Our goal is a defect formation energy of 0.75 eV, within 0.10 eV, among 9 point defects in crystals that contain tin. We run PBEsol in GPAW on one candidate at a time. Here are the maximum shifts of a host atom of the candidates, all from earlier calculations.

| candidate | crystal structure | defect | max. shift of a host atom (Å) |
|---|---|---|---|
| SnSeS | – | Sn vacancy (next to 4 S and 2 Se), sheet, cell of 26 atoms | 1.3 |
| SnPbO3 | cubic perovskite | Pb vacancy, cell of 39 atoms | 0.2 |
| Ge3SnTe4 | Cm | Sn vacancy, cell of 31 atoms | 0.4 |
| Ge3Sn | P6_3mc | Ge vacancy (next to 3 Ge and 1 Sn), cell of 31 atoms | 2.0 |
| Si3Ge4Sn | Pmm2 | Ge vacancy (next to 2 Si and 2 Sn), cell of 31 atoms | 0.6 |
| Si4Ge7Sn | P3m1 | Si-on-Ge antisite (site 4 of 7), cell of 48 atoms | 0.0 |
| SnBiSbTe4 | – | Bi-on-Sb antisite, sheet, cell of 28 atoms | 0.1 |
| Si3SnPbC3 | – | Sn-on-Pb antisite, sheet, cell of 32 atoms | 0.1 |
| Si5Ge7Sn2 | Imm2 | Si-on-Sn antisite, cell of 28 atoms | 0.2 |

Among point defects in crystals that contain tin, a larger maximum shift of a host atom mostly goes with a higher defect formation energy, according to earlier results. That helps us decide which candidate to try.

For the Ge vacancy in Si3Ge4Sn, the first crystal we try, the result is 1.94 eV.

The value is above the target, so we go to a smaller maximum shift of a host atom. The Bi-on-Sb antisite in SnBiSbTe4, with 0.1 Å, gives -0.25 eV.

Too low. We pick the Sn vacancy in Ge3SnTe4, whose maximum shift of a host atom is larger at 0.4 Å, and obtain 0.76 eV.

This crystal meets the target of 0.75 eV within the tolerance, so we stop after three runs.